Among 12 crystals that contain zirconium, I wanted to find one with a bulk modulus of 70.05 GPa, allowing 7.00 GPa. Rather than calculating all of them, I computed the bulk modulus with MACE-MPA-0 in MACE for one candidate after another.

The table below gives the volume per atom for each candidate, as obtained in earlier calculations.

| candidate | structure | volume per atom (Å³) |
|---|---|---|
| Zr4HfCN4 | R3m | 12.28 |
| Zr2SiPb | Pmn2_1 | 21.43 |
| ZrHfCo4Si4 | Cmmm | 13.53 |
| ZrHf3N4 | Pmmm | 11.80 |
| ZrTaSi2 | Pmc2_1 | 16.46 |
| KLaZrO4 | P4/nmm | 16.54 |
| Zr3Al3Cu2Pt | P-62m | 17.27 |
| ZrZn4Sb2P2 | P4/mmm | 22.31 |
| Zr3GeSn2 | Cm | 21.92 |
| CaZrCo4Si4 | C2/m | 14.20 |
| ZrHfAl6 | Cmcm | 17.03 |
| ScZrAl | P3m1 | 20.71 |

Among crystals that contain zirconium, a larger volume per atom has mostly gone together with a lower bulk modulus in earlier results, and I let this guide my choice.

1. The first candidate is Zr3Al3Cu2Pt, with a bulk modulus of 114.83 GPa.
2. Since the value exceeds the target, the next candidate should have a larger volume per atom. I chose ScZrAl (20.71 Å³) and obtained 81.11 GPa.
3. The straight line through the previous two points meets the target at a volume per atom near 21.84 Å³. I chose Zr3GeSn2, at 21.92 Å³, as the nearest remaining candidate and found 100.17 GPa.
4. Contrary to expectation, Zr3GeSn2 moves the result away from the target. The volume per atom is thus only a partial guide, but I keep to the search. As the value is too high, I went on to ZrZn4Sb2P2, whose volume per atom of 22.31 Å³ is larger. The calculation gives 71.69 GPa.

I stop here, since this crystal meets the target of 70.05 GPa.